## Candidate search for a given static permittivity among crystals that contain titanium

Among 13 crystals that contain titanium, one with a static permittivity of 51 ± 2 is sought. Each candidate is calculated in turn, using LDA in VASP. Earlier calculations give the following values of minimum direct gap for the candidates.

| candidate | structure | minimum direct gap (eV) |
|---|---|---|
| BaSrZrTiO6 | Pmm2 | 2.473 |
| Ca2ZrTiS2O4 | I4mm | 2.175 |
| Ba2TiSnO6 | Fm-3m | 3.158 |
| CaTiO3 | P4mm | 2.714 |
| ZrTiPb2S2O4 | I4mm | 1.750 |
| TiO2 | Fd-3m | 3.304 |
| TiO2 | I4_1/amd | 2.396 |
| Sr2HfTiO6 | P4mm | 2.622 |
| BaTiO3 | R3m | 2.300 |
| Hf2TiSiO8 | I-4m2 | 3.778 |
| Sr2TiSnO6 | I4/m | 3.212 |
| ZrHf2TiO8 | P-42m | 3.402 |
| TiO2 | P3_121 | 3.511 |

The choice relies on earlier results for crystals that contain titanium: where the minimum direct gap is larger, the static permittivity is mostly lower.

Candidate 1, TiO2 (P3_121): static permittivity 8. That is too low. Next comes a crystal with a smaller minimum direct gap: BaSrZrTiO6, at 2.473 eV. It gives 67. From a straight line through the last two points, the target corresponds to a minimum direct gap of about 2.754 eV. CaTiO3, at 2.714 eV, comes nearest among those left and yields 52. CaTiO3 meets the target of 51 with 52, after three runs.